For LuGaSn (Imma), the volume per atom should be 22.737 Å³, within 0.080 Å³. Which pressure gives this? PBE calculations in GPAW are used to find out. The choice of setting is limited to 0, 1.5, 3 and 4.5 GPa.

First run: 0 GPa. Result: 23.304 Å³.
The value so far is too high. We know that pressure lowers the volume per atom. So the next setting is 3 GPa. It gives 22.052 Å³.
A straight line through the last two runs reaches the target at about 1.4 GPa. The nearest available setting is 1.5 GPa. It gives 22.709 Å³.
The value lies within the tolerance, so we stop.